Sought: the share of Co replaced by Mn at which ZnCo3F8 (P2/m) has a density of 4.3 g/cm³, within 0.1 g/cm³. Calculated with PBE in GPAW. Runs are possible only at the following settings: 0, 33.3, 66.7 and 100 %.

At 66.7 % the result is 4.1 g/cm³. This is too low, and one run does not show which way to go. A second run at 33.3 % gives 4.3 g/cm³. The result is within the tolerance, and the search stops.